The runs below search for the biaxial strain in the (001) plane that gives Si3Ge4Sn (P-43m) a density of 4.419 g/cm³, allowing 0.008 g/cm³ either way. They were done with MACE-MPA-0 in MACE 0.3.16. The data set contains runs for -2, -1, 0, +1 and +2 %, and for no other settings.

A first run is made at -1 %. It gives 4.457 g/cm³.

At this point the value is too high. The search continues on the side given by the fact that stretching a crystal usually lowers its density, which leads to +1 % and a result of 4.371 g/cm³.

From a straight line through the last two points, the target lies at about -0.1 %. The run at 0 %, which is closest to that, gives 4.415 g/cm³.

The result is within the tolerance, so the search stops here.